The goal is a minimum direct gap of 2.32 eV, within 0.20 eV. There are 11 crystals of four elements to choose from, and each is calculated with PBE0@PBE in GPAW only when needed. The crystal structures were relaxed beforehand with PBE, a different method from the one used for these values.

Each candidate's mean atomic mass is given below. It does not need to be calculated:

| candidate | mean atomic mass (u) |
|---|---|
| ZnCd3Te2Se2 (Cmm2) | 102 |
| Y4PClO4 (C2/m) | 49 |
| LaAl2BiO6 (P-3m1) | 50 |
| Ba3Nb2PbO9 (P6_3/mmc) | 63 |
| Cd4PTe2Br (Pmm2) | 102 |
| ZnPbSeS (Pmm2) | 96 |
| NaLaHf2Se6 (Amm2) | 99 |
| GaInAsP (P3m1) | 73 |
| Al3BiAs2O12 (C2) | 35 |
| BaSrZr2O6 (Cmmm) | 50 |
| LiTa2HO6 (R3) | 47 |

In earlier results for crystals of four elements, crystals with a higher mean atomic mass mostly show a smaller minimum direct gap. That is the rule used here to select candidates.

First, Ba3Nb2PbO9 is calculated, giving 4.95 eV.

Too high. A higher mean atomic mass is needed, so ZnCd3Te2Se2 (102 u) is next, giving 1.92 eV.

The last two results, joined by a straight line, point to a mean atomic mass of about 97 u. Of those left, ZnPbSeS with 96 u is nearest. It yields 2.67 eV.

A straight line through the last two results puts the target at a mean atomic mass of about 99 u. Among the candidates left, NaLaHf2Se6 comes nearest (99 u), and it gives 2.38 eV.

That is within the tolerance, so this crystal is the answer, found after four runs.